# The biaxial strain in the (001) plane at which CuAuSn4Pb4 (C2) reaches the volume per atom I was after

My question here is simple: what biaxial strain in the (001) plane brings the volume per atom of CuAuSn4Pb4 (C2) to 27.3 Å³, give or take 0.1 Å³? To find out, I ran PET-OMat-S calculations in UPET. Only the following settings could be computed: -1, 0, +1 and +2 %.

I began with +2 %, which gives 28.1 Å³. So far the value was too high. It is well established that stretching a crystal usually gives it more volume, so the next setting to try was 0 %, and it gave 27.6 Å³. By a straight line through the last two points, the target should lie around −1.2 %. At −1 %, the nearest setting, the result is 27.3 Å³. This is within the tolerance, so the search is over.